### Finding the biaxial strain in the (001) plane that gives SiF4 (C2/c) a chosen volume per atom

We look for the biaxial strain in the (001) plane at which the volume per atom of SiF4 (C2/c) reaches 15.368 Å³ within 0.040 Å³, and answer this with HSE06+D3 calculations in VASP. The available settings are -1, 0, +1 and +2 %, and no others.

The search begins at 0 %, where the result is 15.087 Å³. The current result is too low. It is known that stretching a crystal usually gives it more volume. The search accordingly steps to +2 %, where the value becomes 15.485 Å³. The last two runs, joined by a straight line, point to about +1.4 %. At +1 %, the nearest available setting, the result is 15.277 Å³. The target of 15.368 Å³ lies between the results for +1 % and +2 %, two neighbouring settings, but neither result falls within the tolerance. The closer of the two is +1 %, with 15.277 Å³. A straight line between both results reaches the target at about +1.4 %.